**A scan over the strain along [001] under uniaxial stress to reach a wanted transverse strain for Hf3NbO8 (Cmmm)**

For Hf3NbO8 (Cmmm), we look for the strain along [001] under uniaxial stress at which the transverse strain comes to 0.78 % within 0.08 %. All runs use r2SCAN and are done in the unnamed code. Runs can be done at -2, -1, +1 and +2 %, but not at any setting in between or beyond.

We start at +1 % and get -0.37 %. So far the value is too low. Since a crystal that is stretched in one direction usually shrinks across it, the next setting to try is -1 %, which gives 0.38 %.

Drawing a straight line through the last two points puts the target near -2.1 %, so we run at -2 %, the closest setting available, and get 0.79 %. This lies within the tolerance, and we stop here after three runs.